The search here runs through 13 crystals that contain magnesium, looking for a formation energy of −1.23 eV/atom within 0.08 eV/atom. Each candidate is calculated in turn with rSCAN, using GPAW. The table below lists the mean nearest-neighbour distance of each candidate, taken from earlier calculations.

```
candidate  structure  mean nearest-neighbour distance (Å)
MgZnSe2         P3m1                                2.490
MgCdS2          P3m1                                2.475
Ba2MgTeO6      Fm-3m                                2.138
Mg3AsP          Cmme                                2.608
YMg3           Fm-3m                                3.165
Mg2AuGe        F-43m                                2.894
LaMg3          Fm-3m                                3.249
MgZn2O3         P3m1                                1.966
MgZn2S3         P3m1                                2.345
CaMg3          Fm-3m                                3.235
MgZnS2          P3m1                                2.360
Mg3P2          Pn-3m                                2.593
Mg2CuGe        F-43m                                2.809
```

For crystals that contain magnesium, earlier calculations suggest that the formation energy is mostly higher when the mean nearest-neighbour distance is larger. The choice of candidates follows that trend.

The search starts with Ba2MgTeO6, which gives −2.54 eV/atom.

Since the value is below the target, Mg2CuGe follows, its mean nearest-neighbour distance of 2.809 Å being larger. It returns 0.12 eV/atom.

A linear estimate aims at a mean nearest-neighbour distance of about 2.468 Å, and MgCdS2, at 2.475 Å, is the nearest candidate remaining. It gives −1.24 eV/atom.

This is the crystal the search was looking for, found after three runs.